This study searches among 14 crystals of three elements for one with a mean nearest-neighbour distance of 2.87 Å, to within 0.03 Å, calculating candidates one by one with PBEsol in VASP. Each candidate's mean atomic mass, which is already available, is given in the table below.

| candidate | mean atomic mass (u) |
|---|---|
| CoNiB (Aem2) | 42.81 |
| SiGe3O8 (P-4m2) | 31.16 |
| Y3GaC (Pm-3m) | 69.69 |
| In6Au2Bi (P-3m1) | 143.54 |
| Al2MoB2 (Imm2) | 34.31 |
| Ba3Sn2O7 (I4/mmm) | 63.45 |
| Al5RhMo2 (P4/mmm) | 53.72 |
| KBeSb (P6_3/mmc) | 56.62 |
| Pt4SiSn3 (Pm) | 145.57 |
| MgZn2S3 (I-4m2) | 41.87 |
| TaW3Si8 (Immm) | 79.76 |
| Zn2PI (P-6m2) | 72.16 |
| Si4Ge3Sn (P2_1/m) | 56.12 |
| HfMo3N4 (P-3m1) | 65.30 |

In earlier results for crystals of three elements, candidates with a higher mean atomic mass have mostly had a larger mean nearest-neighbour distance. This is used here to narrow the choice.

We begin with Ba3Sn2O7, for which the calculation gives 2.23 Å.

The result lies below the target, so the next choice is In6Au2Bi, with a higher mean atomic mass of 143.54 u. This gives 2.87 Å.

This is the crystal the search was looking for, so no further candidates need to be checked.